I looked for the biaxial strain in the (0001) plane at which the in-plane stress of NbWTe2Se2 (P3m1) comes to -1.36 GPa, within 0.30 GPa, using rev-vdW-DF2 in Quantum ESPRESSO. Runs are possible only at -1.6, -0.8, +0.8 and +1.6 %.

I started at -1.6 %, which gives -2.71 GPa. The value so far is too low. Since more stretching needs more tensile stress, the next run was -0.8 %, which gave -1.34 GPa. This meets the target of -1.36 GPa within the tolerance, and the search stops after two runs.